**Picking one of the films with (11-20) faces that contain silver by its surface energy**

Here the question is which crystal among 8 films with (11-20) faces that contain silver reaches a surface energy of 1.243 J/m², within 0.020 J/m². We calculate the surface energy candidate by candidate with EAM in LAMMPS. For every candidate the mean nearest-neighbour distance is known from earlier calculations, and the table below summarises these values.

<table>
<tr><th>candidate</th><th>crystal structure</th><th>film</th><th>mean nearest-neighbour distance (Å)</th></tr>
<tr><td>AgPt(11-20)</td><td>WC type</td><td>4.2 Å</td><td>2.63</td></tr>
<tr><td>CoCu2Ag(11-20)</td><td>P3m1</td><td>6.5 Å</td><td>2.52</td></tr>
<tr><td>AgAu2(11-20)</td><td>P-3m1</td><td>4.3 Å</td><td>2.69</td></tr>
<tr><td>Cu3AgPt(11-20)</td><td>R3m</td><td>6.8 Å</td><td>2.54</td></tr>
<tr><td>Al2CuAg(11-20)</td><td>P-6m2</td><td>8.5 Å</td><td>2.65</td></tr>
<tr><td>Cu4Ag3Pt(11-20)</td><td>R3m</td><td>5.4 Å</td><td>2.57</td></tr>
<tr><td>CoCuAg(11-20)</td><td>P3m1</td><td>6.6 Å</td><td>2.51</td></tr>
<tr><td>Al3Ag(11-20)</td><td>P-6m2</td><td>4.3 Å</td><td>2.73</td></tr>
</table>

Since earlier results for films with (11-20) faces that contain silver show that those with a larger mean nearest-neighbour distance mostly have a lower surface energy, we let the mean nearest-neighbour distance guide our choice.

We start with AgAu2(11-20), whose surface energy comes out as 1.136 J/m². The result lies below the target. Following the rule of thumb, we pick a crystal whose mean nearest-neighbour distance is smaller, namely Al2CuAg(11-20) (2.65 Å), and obtain 1.247 J/m². This is the crystal we wanted, found after two runs.